Search over share of Pd replaced by Li for a chosen lattice parameter c in Ni2Pd4Ge3 (Amm2)

The lattice parameter c of Ni2Pd4Ge3 (Amm2) is to be brought to 6.57 Å, within 0.01 Å, by adjusting the share of Pd replaced by Li. Each setting is calculated with PET-OMat-S using UPET. Calculations are available only at the following settings: 0, 6.25, 12.5 and 25 %.

The first setting tried is 25 %, and the value there is 6.63 Å.

The first run was made at a setting at one end of the range, and its value was too high, so only settings on one side remain. The next run therefore uses 12.5 %, which gives 6.62 Å.

That moved towards the target without reaching it, so the search goes further, to 0 %, which gives 6.53 Å.

A linear estimate from the last two runs puts the target at about 5.6 %. The closest setting available is 6.25 %, and it gives 6.56 Å.

As this falls within the tolerance, the search is complete.

Below, the runs set out above are listed in full, in the order in which they were made.

\begin{tabular}{lr}
\hline
share replaced (\%) & c (Å) \\
\hline
25 & 6.63 \\
12.5 & 6.62 \\
0 & 6.53 \\
6.25 & 6.56 \\
\hline
\end{tabular}